Our task is to find, among 14 crystals that contain titanium, a crystal with a longitudinal speed of sound of 6.8 km/s, within 0.2 km/s. Each candidate is calculated in turn with PBEsol, using VASP.

The following table summarises the mean nearest-neighbour distance for all candidates, as obtained in earlier calculations.

| candidate | structure | mean nearest-neighbour distance (Å) |
|---|---|---|
| Ti2Al5Co | P4/mmm | 2.668 |
| TiWC2 | Pmm2 | 2.166 |
| ZrTiC | R3m | 2.168 |
| TiOs | CsCl type | 2.651 |
| PbTiO3 | cubic perovskite | 2.123 |
| HfTiSi4 | F222 | 2.576 |
| TiTaAl2 | Pmmm | 2.791 |
| Ti3Hg | Pm-3n | 2.636 |
| TiVGe2 | Pmm2 | 2.629 |
| MgTiO3 | R-3 | 1.901 |
| TiVC2 | P4/mmm | 2.098 |
| TiNbN2 | Pmm2 | 2.164 |
| TiSe | WC type | 2.571 |
| Ti4BN3 | Pm-3m | 2.130 |

Our choice is guided by earlier results for crystals that contain titanium, in which a larger mean nearest-neighbour distance mostly went along with a lower longitudinal speed of sound.

Beginning with TiTaAl2, we find a longitudinal speed of sound of 5.7 km/s. As the last result is too low, we pick HfTiSi4, whose mean nearest-neighbour distance of 2.576 Å is smaller, and find 6.9 km/s. Since this is within the tolerance of the target, this crystal is the one we were looking for.